The question is which biaxial strain in the (0001) plane brings the strain normal to the plane of GeS (R3m) to -0.9 %, within 0.2 %. Calculations with LDA in Quantum ESPRESSO answer it. The set of possible settings is limited to -1.5, -0.75, +0.75 and +1.5 %.

Run one is at +1.5 %. It gives -1.6 %.

So far the result is too low. Since a crystal that is stretched in a plane usually gets thinner across it, the next setting is +0.75 %. It gave -0.8 %.

This matches the target within the tolerance. The search ends here.